The aim is the pressure giving CuAg2Sn (Pmn2_1) a mean nearest-neighbour distance of 2.7012 Å, within 0.0050 Å, found by PBEsol calculations in VASP 6.6.1. The runs are restricted to 0, 5, 10, 15 and 20 GPa.

Initially, at 0 GPa, the value is 2.8076 Å. The result is too high, and because pressure usually brings the atoms closer together, the correction points toward 10 GPa. The run there gives 2.7453 Å. A linear estimate places the target at about 17.1 GPa. The run at the nearest setting, 15 GPa, yields 2.7211 Å. By a straight line through the two latest runs, the target lies at about 19.1 GPa, so 20 GPa is next, giving 2.6998 Å. The result matches the target of 2.7012 Å within the tolerance, so the search ends after four runs.